This search looks for the share of Ni replaced by Fe that brings the lattice parameter a of CoNi (P4/mmm) to 2.4727 Å, to within 0.0010 Å, using PET-OMat-S in UPET 0.3.1. Runs are available at 0, 6.25, 12.5 and 25 % and at no other settings.

The search begins at 6.25 %, where the result is 2.4636 Å. The result lies below the target. To find out which way to go, a second run is made at 0 %, and it gives 2.4580 Å.

Fitting a straight line to the last two points puts the target near 16.4 %. At 12.5 %, the nearest setting available, the result is 2.4684 Å. That moved in the right direction without quite getting there, and a run further on at 25 % gives 2.4754 Å. The search closes without a match. The target of 2.4727 Å lies between the results for 12.5 % and 25 %, two adjacent settings, but both miss by more than the tolerance allows. Of the pair, 25 % comes nearest with 2.4754 Å. Interpolating linearly between them puts the target at about 20.2 %.